For PdSe2 (Pa-3), the strain along [110] under uniaxial stress is sought at which its mean nearest-neighbour distance comes to 2.4865 Å, within 0.0004 Å, by means of PBEsol calculations performed with VASP. Calculations are available only at -2.4, -1.6, -0.8 and 0 %, so the answer can be given only in terms of these settings.

The search begins at 0 %, where the calculation yields 2.4953 Å. The value obtained so far is too high, and since stretching a crystal usually moves its atoms apart, the next run was placed at -1.6 %, which gave 2.4893 Å. The last two runs, joined by a straight line, suggest that the target lies at about -2.35 %. The next run therefore uses -2.4 %, the nearest setting available, and gives 2.4863 Å. This lies within the tolerance of the target, and the search therefore ends here.

The table below summarises these runs, each listed in its place in the sequence of the work.

```
strain (%)  mean nearest-neighbour distance (Å)
0                                        2.4953
-1.6                                     2.4893
-2.4                                     2.4863
```